This part of the report searches for the pressure that gives GaInCu2O4 (P-3m1) a lattice parameter a of 3.134 Å, within 0.006 Å, based on calculations with MACE-MPA-0 in MACE. Only the settings 0, 3, 6, 9 and 12 GPa were available for the runs.

I started with a run at 0 GPa, which gives 3.203 Å. Physics gives a clear hint here: pressure usually shortens the lattice parameters. With the value too high, the next setting to try was 3 GPa, and it produced 3.170 Å.

According to a straight line through the last two points, the target lies at about 6.3 GPa. The nearest setting that can be used is 6 GPa, which gives 3.138 Å. As this falls within the allowed deviation from 3.134 Å, the search stopped here, having taken three runs in total.

The following table brings together each of these runs, listed in the order they were done.

| pressure (GPa) | a (Å) |
|---|---|
| 0 | 3.203 |
| 3 | 3.170 |
| 6 | 3.138 |